The question was at which pressure the band gap of CdPbS2 (P3m1) came to 1.061 eV, within 0.010 eV. This was answered by PBE calculations in VASP. Runs were possible only at 0, 1, 2, 3 and 4 GPa.

The first run, at 2 GPa, gave 1.156 eV. Too high. With only one point the direction was not known, so a second run followed at 4 GPa, giving 1.058 eV. The result lay within the tolerance, so the search stopped there.